This search targets a substitution energy of 2.424 eV, within 0.300 eV, among 12 point defects in crystals that contain aluminium. Each candidate is calculated separately with PBE in VASP. The table lists the change in volume per atom for every candidate, taken from previous calculations.

| candidate | crystal structure | defect | change in volume (%) |
|---|---|---|---|
| LaYAlGaO6 | R3 | Cd-doped, cell of 40 atoms | 5.07 |
| Al3SbAs2 | P3m1 | P-doped, cell of 24 atoms | -1.01 |
| AlN | P6_3/mmc | Ga-doped, cell of 32 atoms | 1.00 |
| Al2Ga3InN6 | Cm | P-doped, cell of 24 atoms | 5.30 |
| AlAs | zinc blende | Si-doped, cell of 32 atoms | 0.11 |
| AlIn3BiSb3 | R3m | Ge-doped, cell of 32 atoms | 0.65 |
| AlInCdO4 | Imma | Tl-doped, cell of 28 atoms | 1.51 |
| Al2Ga3P5 | R3m | S-doped, cell of 30 atoms | 0.41 |
| BaMg2Al2 | Cm | Si-doped, cell of 30 atoms | -1.06 |
| YAlO3 | R-3c | Cd-doped, cell of 40 atoms | 5.13 |
| CsAl3 | I-4m2 | Cd-doped, cell of 24 atoms | 1.33 |
| AlGa4B3N8 | Pmm2 | Si-doped, cell of 32 atoms | -1.18 |

For point defects in crystals that contain aluminium, a higher substitution energy has mostly been found together with a larger change in volume per atom, and the selection relies on this.

We start with Si-doped BaMg2Al2, which gives -0.358 eV.

To raise the result, the search moves to a larger change in volume per atom with Ga-doped AlN (1.00 %), which gives 2.366 eV.

This is the crystal sought, and the search ends after two runs.